To identify the biaxial strain in the (001) plane giving a Fermi velocity of 6.109 ×10⁵ m/s (tolerance 0.080 ×10⁵ m/s) for TiAlPt2 (P4/mmm), we performed HSE06 calculations in the unnamed code at several settings. Runs are available at -3, -2, -1 and 0 % and at no other settings.

Starting at −2 %, we obtain 6.465 ×10⁵ m/s.
The value exceeds the target. To establish the direction of change, we ran a second calculation at −3 %, which yields 6.967 ×10⁵ m/s.
A linear estimate based on the last two points places the target near −1.3 %. We therefore ran at −1 %, the closest setting available, and obtained 6.114 ×10⁵ m/s.
This meets the target within the tolerance, and the search is therefore complete.